## Pressure required for a specified density in MnCoSb2As2 (Pm)

This memo records a search for the pressure at which MnCoSb2As2 (Pm) has a density of 8.264 g/cm³, within 0.050 g/cm³, using PET-OMat-S in UPET. Runs are available only at the following settings: 0, 4, 8, 12 and 16 GPa.

Starting at 0 GPa, the calculation gives 7.747 g/cm³.

Pressure raises the density. With the value too low, this points to 8 GPa as the next setting. Result: 8.249 g/cm³.

This is within tolerance of the target, and the search ends.